### Finding the strain along [010] under uniaxial stress that gives Au4N3Cl3 (C2) the wanted volume per atom

At which strain along [010] under uniaxial stress does the volume per atom of Au4N3Cl3 (C2) reach 20.025 Å³, within 0.010 Å³? To answer this, we ran PET-OMat-S calculations in UPET 0.3.1. The available runs cover 0, +1, +2 and +3 %, and nothing in between or beyond.

The first run, at +3 %, gives 20.101 Å³.

The value so far is too high. Since stretching a crystal usually gives it more volume, the next setting to try is +2 %, which gives 20.021 Å³.

This is close enough to the target of 20.025 Å³, and the search ends after two runs.

By interpolation between runs, the setting for exactly 20.025 Å³ is about +2.05 %.